The task was to find the biaxial strain in the (001) plane at which the strain normal to the plane of Mo2C (Pbcn) reached 0.80 %, within 0.08 %. This was determined with LDA calculations in the unnamed plane-wave code. Runs were possible only at -1, -0.5, +0.5 and +1 %.

Run one was done at -0.5 % and gave 0.41 %. Because a crystal that is stretched in a plane usually gets thinner across it, and because the value so far was too low, the search continued with -1 %. This run gave 0.82 %. This satisfied the target value, 0.80 %, within the tolerance. The search was stopped after two runs.